The question is which of 11 crystals that contain gallium has a longitudinal speed of sound of 5.6 km/s, to within 0.1 km/s. To answer it, we calculate the longitudinal speed of sound candidate by candidate, using PET-OMAD-S in UPET.

Each candidate's volume per atom is known from earlier calculations, as shown in this table:

| candidate | volume per atom (Å³) |
|---|---|
| Sc3Al3Ga2As8 (Cmm2) | 24.6 |
| GaIn2S3 (P-3m1) | 20.9 |
| Ti3GaC2 (P6_3/mmc) | 12.2 |
| AlGaIn2S6 (P1) | 23.8 |
| Ga4SbAs3 (I-42m) | 24.1 |
| Ga2BSbAs2 (P3m1) | 21.0 |
| GaRu2P (P2_1) | 13.5 |
| AlGaIn2N4 (P3m1) | 13.2 |
| Al4GaIn5Sb8As2 (C2) | 30.3 |
| AlGa2InSb4 (Cm) | 30.1 |
| Ga4As3P (P-43m) | 22.0 |

Here is a helpful pattern from earlier results: among crystals that contain gallium, the longitudinal speed of sound mostly falls as the volume per atom rises. So we let the volume per atom guide our choice.

For Al4GaIn5Sb8As2, the first one we try, the longitudinal speed of sound is 3.9 km/s. Since the result is too low, the next candidate should have a smaller volume per atom. We take Ga4As3P (22.0 Å³) and get 4.8 km/s. A straight line through the last two results puts the target at a volume per atom of about 14.6 Å³. Of the crystals left, GaRu2P comes nearest, with 13.5 Å³, and it gives 5.7 km/s. So this is the crystal we were looking for, and the search stops here after three runs.